The aim is to find, among 10 crystals of four elements, a crystal whose volume per atom is 31.999 Å³ within 0.800 Å³. Each candidate is calculated in turn with SevenNet-0 in SevenNet.

The candidates and their known mean atomic masses are listed below.

```
candidate,structure,mean atomic mass (u)
LaLu2YO6,P-3m1,67.4
RbKDy2S4,C2/m,72.2
NaSn2BiO6,P4mm,56.5
ZnCd2Te2Se,Imm2,104.1
LaAgSO,I-4m2,73.7
Cd2PbTe2Se,Imm2,127.7
Ca2TaSnO6,P4/mmm,47.6
MnGa2PbO6,P-6m2,49.8
ZrGeSn2O8,Cmm2,44.1
Sr3Hf2SnO9,P-3m1,58.8
```

For crystals of four elements, earlier results link the mean atomic mass to the volume per atom. Those with a higher mean atomic mass mostly have a larger volume per atom. The search makes use of this trend.

1. Candidate 1 is NaSn2BiO6. Its volume per atom is 14.001 Å³.
2. The value lies below the target. The next choice is ZnCd2Te2Se, with a higher mean atomic mass of 104.1 u. It gives 31.764 Å³.

The crystal therefore meets the target. No further candidates were examined.